The task is to find, among 9 crystals of space group P6_3/mmc, one whose basal-plane thermal expansion coefficient at 300 K is 8.0 ×10⁻⁶/K, within 1.0 ×10⁻⁶/K. Candidates are calculated one after another with PET-OMAD-S in UPET.

The candidates and their shear modulus, as found in earlier calculations, are these:

\begin{tabular}{lr}
\hline
candidate & shear modulus (GPa) \\
\hline
BaO & 16 \\
Si & 50 \\
InAgO2 & 30 \\
BaLiSb & 23 \\
KLiTe & 13 \\
K3Bi & 6 \\
Ti2Sn & 54 \\
K3As & 7 \\
Cu & 53 \\
\hline
\end{tabular}

Earlier results for crystals of space group P6_3/mmc point to a trend. A higher shear modulus mostly comes with a smaller basal-plane thermal expansion coefficient at 300 K, so we pick candidates accordingly. First up is KLiTe, which gives 27.7 ×10⁻⁶/K. The last value is too high. A higher shear modulus points to InAgO2, at 30 GPa, which gives 10.2 ×10⁻⁶/K. That result is too high, so a crystal with a higher shear modulus comes next: Si, whose shear modulus is 50 GPa. It gives 7.6 ×10⁻⁶/K. With 7.6 ×10⁻⁶/K, Si is close enough to 8.0 ×10⁻⁶/K, and the search ends after three runs.